Which of 8 crystals that contain zirconium has a volume per atom of 16.90 Å³, within 0.40 Å³? The volume per atom was calculated for one candidate at a time with PBE in VASP 6.6.1.

The known mean atomic masses of the candidates are as follows.

```json
[
  {"candidate": "CaZr3N2 (P6/mmm)", "mean atomic mass (u)": 57.0},
  {"candidate": "Zr2PdSi4Ge (Pmmn)", "mean atomic mass (u)": 59.2},
  {"candidate": "ZrRu4Si (P6/mmm)", "mean atomic mass (u)": 87.3},
  {"candidate": "ZrSn3O8 (Pmm2)", "mean atomic mass (u)": 47.9},
  {"candidate": "ZrN (rock salt)", "mean atomic mass (u)": 52.6},
  {"candidate": "ZrB (CsCl type)", "mean atomic mass (u)": 51.0},
  {"candidate": "KZr2 (fluorite)", "mean atomic mass (u)": 73.8},
  {"candidate": "ZrBr3 (I4/mmm)", "mean atomic mass (u)": 82.7}
]
```

Earlier results for crystals that contain zirconium show that those with a higher mean atomic mass mostly have a larger volume per atom. This tendency guides the choice of the next candidate.

The value obtained for ZrB, the starting candidate, is 13.89 Å³. The value lies below the target. Zr2PdSi4Ge, whose mean atomic mass is higher at 59.2 u, is therefore calculated next and gives 17.30 Å³. The result falls within the tolerance, so this crystal is the one that was looked for, and the search ends after two runs.